### Density of TiAl2CoNi2 (P3m1) as a function of biaxial strain in the (0001) plane

This section determines the biaxial strain in the (0001) plane at which the density of TiAl2CoNi2 (P3m1) reaches 6.132 g/cm³, within 0.010 g/cm³. The question is answered by calculations with MACE-MPA-0 in MACE. The set of permitted settings comprises 0, +1, +2 and +3 % and nothing beyond these.

The first run, at 0 %, gives 6.208 g/cm³. It is known that stretching a crystal usually lowers its density. As the value at this stage is too high, the search proceeds to +2 %, which gives 6.046 g/cm³. A linear estimate based on the last two results places the target near +0.9 %. The run is therefore made at +1 %, the closest available setting, and yields 6.128 g/cm³. This agrees with the target within the tolerance, so no further calculation is required.